Adjusting the strain along [010] under uniaxial stress to reach a set band gap in ZnCdSeS (Pmc2_1)

At which strain along [010] under uniaxial stress does the band gap of ZnCdSeS (Pmc2_1) come to 0.91 eV, within 0.01 eV? This was determined from PBEsol calculations performed in ABINIT. Runs are available at -1.2, 0, +1.2 and +2.4 % and at no other settings.

An initial calculation at 0 % returned 0.94 eV. With the value too high and only one run available, the direction was uncertain, so a second calculation was carried out at -1.2 %. It gave 0.98 eV. A straight line through the last two points reaches the target at about +0.9 %. The nearest available setting is +1.2 %, which gave 0.91 eV. The result is within the tolerance, and no further runs were needed. In total the search took three runs.